## Looking among crystals of space group I4/mmm for a given elastic constant C44

Target: an elastic constant C44 of 137.6 GPa (tolerance 5.0 GPa) among 10 crystals of space group I4/mmm. I run PET-MAD-S 1.6 in UPET 0.3.1 on one candidate after another. I collect the mean nearest-neighbour distance of each candidate from earlier calculations in the table below.

| candidate | mean nearest-neighbour distance (Å) |
|---|---|
| K2MgI4 | 3.0672 |
| Nb2Ru | 2.7769 |
| PtBi2 | 2.9658 |
| Ba3PdO4 | 2.3072 |
| ZnPb2TeSe2 | 2.8583 |
| Nb8Au | 2.8526 |
| MgPb2TeSe2 | 2.9346 |
| Ti3MoC4 | 2.1598 |
| Ta3Nb2 | 2.8680 |
| Zr3Nb2C5 | 2.2662 |

My choice follows earlier results for crystals of space group I4/mmm, in which a larger mean nearest-neighbour distance mostly came with a lower elastic constant C44. First candidate: Nb8Au. Its elastic constant C44 comes out as 37.5 GPa. That is below the target. I move to a smaller mean nearest-neighbour distance and take Zr3Nb2C5 (2.2662 Å), which gives 140.4 GPa. This crystal meets the target of 137.6 GPa, and the search is over.